Thickness of a film with (100) faces as a route to a target electron affinity in MgZnO2 (Pmn2_1)

Which thickness of a film with (100) faces gives MgZnO2 (Pmn2_1) an electron affinity of 3.60 eV, within 0.01 eV, is determined here by calculations with PBE in GPAW. Runs could be performed at 5, 6.6, 8.3 and 9.9 Å and at no other settings.

At 9.9 Å, the first run yields 3.65 eV. With the first run placed at the extreme end of the range and its result too high, the search could only move in one direction. 6.6 Å was therefore tried next, giving 3.56 eV.

Since the results at 6.6 Å and 9.9 Å bracket the target, 8.3 Å, which lies between them, comes next and gives 3.60 eV. The result falls within the tolerance, which concluded the search.